Finding the biaxial strain in the (10-10) plane that gives WMoN2 (P3m1) a chosen in-plane stress

Using PBE in VASP, we look for the biaxial strain in the (10-10) plane that brings the in-plane stress of WMoN2 (P3m1) to 12.32 GPa, within 1.00 GPa. You may choose only among -3, -1.5, +1.5 and +3 %, since no other settings can be run.

As a starting point, we take -3 %. The result is -8.46 GPa. We know that more stretching needs more tensile stress. With the current value too low, this points to -1.5 % as the next setting, which gives -6.00 GPa. That step was in the right direction, but short of the target. A run further on, at +3 %, gives 12.98 GPa. This meets the tolerance, and the search finishes. An interpolation between the runs places the exact value of 12.32 GPa near +2.84 %.

All runs described so far are summarised below, in the order in which they were performed.

| strain (%) | in-plane stress (GPa) |
|---|---|
| -3 | -8.46 |
| -1.5 | -6.00 |
| 3 | 12.98 |